At which share of Fe replaced by Al does the lattice parameter a of FeNi (P4mm) come to 2.5272 Å, within 0.0020 Å? Calculations with EAM in LAMMPS are used to answer this. Only the following settings can be computed: 0, 6.25, 12.5 and 25 %.

The search begins at 12.5 %, which gives 2.5476 Å. Since the result is too high and the direction of change is unknown from one point, a run at 0 % is added. It yields 2.5225 Å. With the target bracketed by 0 % and 12.5 %, the next setting is 6.25 %. The result is 2.5275 Å. This is within the tolerance, and the search ends here. Exactly 2.5272 Å would correspond to about 5.88 %, by interpolation between runs.